Searching crystals of space group Immm for a target volume per atom

Among 10 crystals of space group Immm, we look for one with a volume per atom of 9.33 Å³ ± 0.70 Å³. Candidates are calculated one by one with PBE+D3(BJ) in CP2K. The mean atomic mass of each candidate is known in advance and given below.

```
candidate   mean atomic mass (u)
InCd3                      113.0
SrCa2F6                     31.3
Mg2SnS3                     43.9
NaLi2F3                     15.6
Mg2SnTe3                    91.7
Mg2SnSe3                    67.4
BaCa2F6                     36.8
Sb2Te3                     125.3
CuAgAu2Sn2                 133.8
SiGe3O8                     31.2
```

Earlier results for crystals of space group Immm show that those with a higher mean atomic mass mostly have a larger volume per atom. This guides the choice.

The search starts with Mg2SnS3, which yields 20.12 Å³. This is too high, so the next candidate has a lower mean atomic mass: SiGe3O8, at 31.2 u. It gives 9.27 Å³. That matches the target of 9.33 Å³, and the search among the crystals stops here.